At which share of In replaced by Ga does the lattice parameter a of In2AsP (P3m1) reach 4.023 Å, within 0.020 Å? We answer this with PBE calculations in Quantum ESPRESSO. Only 0, 16.7, 66.7, 83.3 and 100 % can be chosen as settings for a run.

The starting run at 66.7 % comes out at 4.068 Å. Too high. With only one point we do not yet know which way to move, so we run at 0 % and get 4.283 Å. Drawing a straight line through the last two points, we expect the target at about 81 %. At 83.3 %, the nearest setting we can use, the result is 4.014 Å. This is close enough to 4.023 Å, so the search is complete after three runs.